The question here is at which biaxial strain in the (10-10) plane the minimum direct gap of BiFeO3 (R3c) reaches 0.80 eV, within 0.01 eV, and we answer it with PBEsol calculations in VASP 6.6.1. Only the settings -2, -1, 0, +1 and +2 % are available for runs, so the search is limited to these.

At 0 %, the first calculation yields 0.84 eV.

Because the result is too high and the trend is not yet known, a second calculation follows at +1 %, with 0.87 eV.

A linear estimate based on the last two runs suggests about -1.3 %, so the next run is at -1 %, which comes out at 0.80 eV.

This meets the tolerance, and the search is finished.